For NaAuPb (Fmmm), we look for the share of Au replaced by Pd giving a lattice parameter a of 5.739 Å, accepting results within 0.007 Å. The calculations use PET-OMat-S in UPET 0.3.1. Runs are possible at 0, 25, 50, 75 and 100 % and at no other setting.

Starting at 75 % gives a value of 5.757 Å. The value is above the target. With only one point, the direction is not yet known, so the next run is at 100 %, giving 5.880 Å. This moved away from the target. Going in the opposite direction, 50 % gives 5.722 Å. No setting meets the tolerance. The target of 5.739 Å lies between the results for the neighbouring settings 50 % and 75 %, but neither is close enough. The nearer is 50 %, at 5.722 Å. A straight line between the two results reaches the target at about 62 %.